### Matching a wanted band gap within a set of crystals of space group Pm that contain phosphorus

Here we have 13 crystals of space group Pm that contain phosphorus. We want one whose band gap is 1.634 eV, give or take 0.040 eV. The runs use r2SCAN in GPAW 26.7.0, one candidate at a time. Before these calculations, all structures had been relaxed with PBEsol. The table gives the known mean atomic mass of each candidate.

| candidate | mean atomic mass (u) |
|---|---|
| AlGa2InP4 | 51 |
| AlGa5P6 | 47 |
| Al2In2SbAsP2 | 68 |
| Al2Ga2InAs3P2 | 59 |
| Ga2In2As3P | 78 |
| AlGaIn5BP8 | 58 |
| Ga5InAs3P3 | 65 |
| Al4SbAs2P | 51 |
| Al2Ga2SbP3 | 51 |
| GaInP2 | 62 |
| AlGa2As2P | 58 |
| Ga3SbAsP | 73 |
| Li8Ga2Au4AsP | 68 |

For crystals of space group Pm that contain phosphorus, earlier results link mean atomic mass and band gap. Where the mean atomic mass is higher, the band gap is mostly smaller. This helps us pick candidates.

1. The first candidate is Li8Ga2Au4AsP. Its band gap comes out as 0.000 eV.
2. This is too low. So we pick a crystal with a lower mean atomic mass: AlGa5P6, with 47 u. It gives 1.894 eV.
3. Too high. We need a higher mean atomic mass, so we take AlGa2InP4 (51 u). It gives 1.646 eV.

This crystal meets the target of 1.634 eV. The search ends after three runs.